Finding the biaxial strain in its plane that gives GeTe (single layer) a target effective hole mass

The search looks for the biaxial strain in its plane that brings the effective hole mass of GeTe (single layer) to 0.07 mₑ within 0.01 mₑ, using PBEsol calculations in Quantum ESPRESSO 7.5. Only the settings -1.5, 0, +1.5 and +3 % are available for runs.

A first run at -1.5 % yields 0.04 mₑ. The first run was made at an end of the range, and its value falls short of the target. This leaves settings on one side only, and +1.5 %, run next, gives 0.11 mₑ. Drawing a straight line through the last two runs puts the target at about -0.2 %. The run at 0 %, nearest to it, gives 0.07 mₑ. That is close enough to 0.07 mₑ, and no further runs are made.